This search looked among 10 crystals of space group P4/mmm for one with a net spin moment per atom of 0.265 μB, within 0.040 μB. Candidates were calculated one after another using PBEsol in Quantum ESPRESSO 7.5.

Earlier calculations had already given the density of states near the Fermi level for every candidate, as shown in the following table.

| candidate | DOS within 0.2 eV of the Fermi level (states/eV per atom) |
|---|---|
| La2VCoO6 | 0.5 |
| La2HfNiO6 | 0.2 |
| TiAl4Ag2Mo | 0.6 |
| FeCoO2 | 0.8 |
| TaFePb2O6 | 0.3 |
| La2FeSiO6 | 0.2 |
| Fe2Ni5Pt | 0.8 |
| MnFeNi5Pd | 0.7 |
| Sr2ZrCrO6 | 0.4 |
| Ca2Ir2O5 | 0.6 |

Among crystals of space group P4/mmm, a higher density of states near the Fermi level mostly went with a larger net spin moment per atom in earlier results, and the search made use of this. First, La2VCoO6 was calculated, giving 0.183 μB. This was too low, so a crystal with a higher density of states near the Fermi level came next: TiAl4Ag2Mo, with a density of states near the Fermi level of 0.6 states/eV per atom. It gave 0.251 μB. This was the crystal that had been looked for, and the search ended after two runs.